The task is to find the share of Te replaced by Se at which WTe2 (single layer) has a lattice parameter a of 3.55 Å, within 0.01 Å. The runs use PBE in CP2K 2026.2. The calculations can be done at 0, 37.5, 50, 87.5 and 100 % and at no other setting.

Start at 37.5 %. Result: 3.45 Å. Too low. A single run cannot tell which way to go. The next run is at 87.5 %: 3.34 Å.

The last change made things worse. Going the other way, the run at 0 % gives 3.55 Å. This lies within the tolerance. The search ends.